The biaxial strain in the (010) plane at which Sc2AlGaO6 (Cm) attains a prescribed minimum direct gap

Calculations with PBE, carried out in VASP, are used to find the biaxial strain in the (010) plane at which Sc2AlGaO6 (Cm) has a minimum direct gap of 2.625 eV, to within 0.020 eV. At settings other than -2.4, -1.2, 0, +1.2 and +2.4 %, no runs could be done.

The calculation at -1.2 % serves as a starting point and gives 2.855 eV. As the value is too high and its dependence on the setting is not yet known, a second calculation is performed at -2.4 %. It yields 2.918 eV. By a linear estimate based on the last two runs, the target lies at about +3.2 %. The next run is therefore at +2.4 %, with the result 2.617 eV. The result therefore agrees with the target of 2.625 eV within the tolerance, and no further run is needed.